A target band gap among crystals of space group Pmm2

Among 12 crystals of space group Pmm2, the aim is to find one with a band gap of 2.72 eV, within 0.10 eV. The band gap is calculated with PBEsol in Quantum ESPRESSO 7.5, one candidate at a time. Before these calculations, all structures had been relaxed with LDA.

The mean atomic mass of each candidate needs no new calculation. It is given in the table below.

```
candidate,mean atomic mass (u)
Zr3GeO8,40
ZrTa3Si4,93
AlGaIn2Sb4,102
AlGaIn2SbAs3,84
Zr3TiO8,37
Ti2SeS,52
BaSrHfTiO6,55
RuWN2,78
WMoN2,77
AlGaIn2Sb2As2,90
Zr3HfO8,48
Zr3SiO8,36
```

In crystals of space group Pmm2, the band gap and the mean atomic mass have mostly varied in opposite directions in earlier results. The search relies on this tendency when choosing candidates.

The search starts with Zr3SiO8, which gives 2.95 eV. This result is too high. A crystal with a higher mean atomic mass is taken next. This is Zr3GeO8, with a mean atomic mass of 40 u, and it gives 2.19 eV. Drawing a straight line through the two latest results gives a mean atomic mass of roughly 37 u. Among those left, Zr3TiO8 lies nearest, at 37 u. It yields 2.74 eV. With this result the sought crystal is found. The search is complete.